Let us find the share of Nb replaced by Mo at which NbB2 (P6/mmm) reaches a volume per atom of 8.97 Å³, to within 0.02 Å³. We try settings one at a time, calculating each with GPAW 26.7.0 at the PBE level. Keep in mind that results can be obtained for 0, 33.3, 66.7 and 100 % only, so those are the settings we can check.

The first run, at 100 %, gives 8.80 Å³. We began at one end of the range and got a value below the target. The search can only continue in one direction now. Trying 33.3 % gives 9.11 Å³. Using a linear estimate through the last two points gives about 63 %. The nearest setting is 66.7 %, and there the value is 8.97 Å³. This is within the tolerance, so the search ends here.